Crystals that contain sulfur: screening by Debye temperature

The aim is a Debye temperature of 187.9 K, within 7.0 K, among 12 crystals that contain sulfur. Each candidate gets its own MACE-MPA-0 calculation in MACE.

Below, each candidate with its mean atomic mass, which is known beforehand.

| candidate | mean atomic mass (u) |
|---|---|
| Ca2CdHgS4 (P3m1) | 65.2 |
| Li2ScSbS4 (C2/m) | 38.6 |
| ZnHg2S3 (P3m1) | 93.8 |
| AlAgSiS4 (I-4) | 41.6 |
| Pb4Se3S (Pm-3m) | 137.2 |
| Cd3SeS2 (P-3m1) | 80.1 |
| Zr4SeC2S (P-3m1) | 62.5 |
| Mg2PbS3 (P-3m1) | 58.7 |
| Sn4Pb2Se3S3 (P2/m) | 101.9 |
| ZnTl2SnS4 (C2/m) | 90.1 |
| Zn4TeSe2S (P3m1) | 72.4 |
| MnCrS2 (Imm2) | 42.8 |

Within crystals that contain sulfur, earlier results mostly pair a higher mean atomic mass with a lower Debye temperature. The selection follows this. First candidate: Cd3SeS2, with a Debye temperature of 257.7 K. The result lies above the target, so the search moves to a higher mean atomic mass. Sn4Pb2Se3S3, at 101.9 u, gives 204.1 K. With the value too high, Pb4Se3S comes next for its higher mean atomic mass of 137.2 u, and it gives 182.7 K. That matches the target within tolerance, and the search ends with this crystal.